Using AM05 in SIESTA 5.4.2, I searched 16 films that contain oxygen for an electron affinity of 1.42 eV, within 0.10 eV, one calculation at a time. The atomic positions and cells had been relaxed with PBEsol before I ran these calculations. I started from earlier calculations, which provide the band gap of every candidate, as listed below.

| candidate | crystal structure | film | band gap (eV) |
|---|---|---|---|
| Ba2TaBiO6(010) | C2/m | 9.0 Å | 0.966 |
| HfO2(001) | P2_1/c | 10.3 Å | 3.794 |
| TaNbO5(010) | Cm | 9.6 Å | 1.953 |
| TiO2(101) | P4_2/mnm | 9.9 Å | 2.106 |
| GeSnO4(001) | P-42_1m | 6.1 Å | 1.250 |
| Ba2CaB2O6(100) | C2/m | 4.2 Å | 2.671 |
| Ge2PNO(010) | Cc | 9.3 Å | 1.295 |
| ZrGeO4(001) | – | 10 Å, O at the surface | 3.738 |
| NbCrO4(100) | I-4m2 | 3.9 Å | 0.379 |
| InAgGe2O6(11-20) | R-3 | 5.2 Å | 0.983 |
| CaSnO3(0001) | R-3 | 20.3 Å | 3.122 |
| VTlO3(010) | Pbcm | 16.4 Å | 2.664 |
| ZrTiO4(001) | C2/m | 6.5 Å | 3.543 |
| SiGeAs2O(010) | Cc | 6.3 Å | 0.934 |
| Ga2O3(0001) | R-3c | 6.7 Å | 3.208 |
| BeO(10-10) | wurtzite | 4.7 Å | 5.970 |

In earlier results for films that contain oxygen, a larger band gap is mostly paired with a smaller electron affinity. I used that pattern to decide which candidate to try. The first candidate is NbCrO4(100), and its electron affinity comes out as 4.55 eV. The value is too high, so the next candidate has a larger band gap: ZrTiO4(001), at 3.543 eV, giving 4.56 eV. The rule of thumb failed for ZrTiO4(001), whose result moved away from the target. So the band gap is only part of the picture, and I continued. Since the value is too high, I chose BeO(10-10), with a band gap of 5.970 eV, which is larger. The result is 1.44 eV. That value is what I was looking for, so the search ends with this crystal.